Calculations with PBE0@PBE in GPAW 26.7.0 were used to find the strain along [001] under uniaxial stress at which Al4GaAs5 (Cm) has a minimum direct gap of 2.909 eV, within 0.005 eV. The crystal structures had been relaxed beforehand with a different method, r2SCAN. Runs can be performed at -3, -2, -1 and 0 %, and at no other setting.

We started at 0 % and obtained 3.021 eV. Starting at the limit of the range, the first run gave too high a value. The remaining settings all lie on one side of it. Of these, -2 % comes next. Its run gives 2.965 eV. The last change moved toward the target but fell short. A run further on, at -3 %, gave 2.912 eV. This meets the tolerance. In total, the search required three runs.